### Biaxial strain in the (0001) plane required for a given volume per atom of Hf5C4N (R-3m)

Target: volume per atom of Hf5C4N (R-3m) equal to 12.734 Å³ ± 0.030 Å³, varying the biaxial strain in the (0001) plane. Method: r2SCAN, run in VASP. The set of permitted settings is restricted to 0, +1.2, +2.4 and +3.6 %.

The first run, at 0 %, gives 12.275 Å³.

Present result: too low. Relevant relation: stretching a crystal usually gives it more volume. Next setting: +2.4 %. Result at +2.4 %: 12.721 Å³. The deviation from 12.734 Å³ is within the tolerance. The search is complete after two runs.